Target transverse speed of sound: a search through crystals that contain germanium

Task: find which of 9 crystals that contain germanium had a transverse speed of sound of 2.64 km/s, within 0.07 km/s. The transverse speed of sound was calculated with r2SCAN in the unnamed plane-wave code, one candidate at a time.

Candidates, with their mean atomic mass already known:

```
candidate	mean atomic mass (u)
RuGe2 (I4/mcm)	82.1
SiGeO4 (Cmmm)	27.5
Ru2SiGe (P2_1)	75.7
GeO2 (I-42d)	34.9
PtGe2 (Pnnm)	113.4
GeSn2C (P-4m2)	80.5
SiGeO4 (F-43m)	27.5
SiGe4 (R-3m)	63.7
Si3Ge4Sn (P-43m)	61.7
```

The next candidate was chosen using earlier results for crystals that contain germanium, in which a higher mean atomic mass mostly came with a lower transverse speed of sound. A first calculation on SiGeO4 (F-43m) gave a transverse speed of sound of 4.24 km/s. Since the value was too high, the next candidate needed a higher mean atomic mass. Ru2SiGe, at 75.7 u, was run and gave 3.30 km/s. The last two results, joined by a straight line, placed the target near a mean atomic mass of 109.5 u. The nearest candidate left, PtGe2 at 113.4 u, was run next and gave 2.38 km/s. Below target, so the search went to RuGe2, whose mean atomic mass of 82.1 u is lower. Result: 3.00 km/s. The search ended without a match. The results so far and the rule guiding the search indicated that the wanted crystal should have a mean atomic mass between 82.1 u and 113.4 u, but none of the untried candidates fell in that range. The closest result was that of PtGe2, at 2.38 km/s.